Selecting among crystals of two elements by density

For 13 crystals of two elements, the density is calculated with PBE in VASP, candidate by candidate, until one reaches 4.3 g/cm³ within 0.3 g/cm³. For all candidates, the mean atomic mass is known beforehand:

```
candidate,mean atomic mass (u)
Ca3Sc (Cu3Au type),41.30
CuI (Pm-3n),95.22
Mo3Si (I4/mmm),78.98
WS (Cmcm),107.95
LiNd (Fd-3m),75.59
Sc3Fe (Cu3Au type),47.68
Ru3Te (Cu3Au type),107.70
Cd2As3 (P-3m1),89.92
LiSe6 (P6/mmm),68.68
CdF (R-3m),65.70
NaCl (P-62m),29.22
Ru4B (P6/mmm),83.02
NaCu (P4/mmm),43.27
```

Earlier results for crystals of two elements show that those with a higher mean atomic mass mostly have a higher density. The search uses this to choose the next candidate.

Calculation of LiNd comes first and gives 6.8 g/cm³.

Too high. The next candidate, Sc3Fe, has a lower mean atomic mass of 47.68 u and gives 4.1 g/cm³.

This crystal meets the target of 4.3 g/cm³, found after two runs.